We want to find the pressure at which Y2TaN3O (Immm) has a lattice parameter c of 12.17 Å, give or take 0.01 Å. The runs use r2SCAN in the unnamed code. Only the following settings are available for runs: 0, 5, 10 and 15 GPa.

The first run, at 0 GPa, gives 12.26 Å. So far the value is too high, and pressure usually shortens the lattice parameters. That points to 10 GPa as the next setting, and it gives 12.08 Å.

A linear estimate from the last two runs suggests 5.0 GPa. The nearest setting on offer is 5 GPa, and it gives 12.17 Å. This meets the target within the tolerance. The search took three runs in total.